Using PET-OMat-S in UPET, we calculate the bulk modulus of 11 crystals of space group P-62m one by one until one reaches 158 GPa, within 6 GPa.

Previous calculations provide the volume per atom of each candidate. They are listed in the table below.

| candidate | volume per atom (Å³) |
|---|---|
| Ba2NaLiAs2 | 29.554 |
| Co9RhIr2 | 11.992 |
| Ti3V3Si2Ge | 14.801 |
| CuPd2Rh3 | 14.217 |
| TiCrB | 11.042 |
| ThCoSn | 21.247 |
| LaMgTl | 28.892 |
| VPtSi | 14.496 |
| ZrHfAl2Pd2 | 17.752 |
| Zr3Co3SiGe2 | 15.299 |
| LiMgP | 15.881 |

To choose among the candidates, we use what earlier results for crystals of space group P-62m show: a larger volume per atom mostly comes with a lower bulk modulus. The first candidate is Co9RhIr2, with a bulk modulus of 198 GPa. Since the result lies above the target, we turn to a crystal with a larger volume per atom. This is LiMgP, at 15.881 Å³, and it gives 59 GPa. Joining the last two results by a straight line, the target falls at a volume per atom of roughly 13.111 Å³. Among those left, CuPd2Rh3 with 14.217 Å³ is nearest, and its result is 196 GPa. The last two points, on a straight line, reach the target at a volume per atom near 14.679 Å³. The nearest candidate still untried is Ti3V3Si2Ge (14.801 Å³), which gives 156 GPa. This is close enough to 158 GPa, so this crystal is the answer to the search.